# Determination of the pressure that gives AlNi3 (Cu3Au type) a specified change in volume per atom

For AlNi3 (Cu3Au type), the pressure is sought at which the change in volume per atom equals -4.184 % within a tolerance of 0.300 %. The change in volume per atom is calculated with EAM using LAMMPS. Calculations are available only at 4, 8, 12 and 16 GPa.

At 4 GPa, the starting point, the calculation gives -2.057 %.

A value that is too high at the very edge of the range leaves only one direction open. Accordingly, 12 GPa is tried next, with a result of -5.976 %.

A straight line through the two most recent results suggests the target near 8.3 GPa. The closest available setting is at 8 GPa, and there the value is -4.053 %.

This satisfies the tolerance. The search therefore ends, having required three runs in total.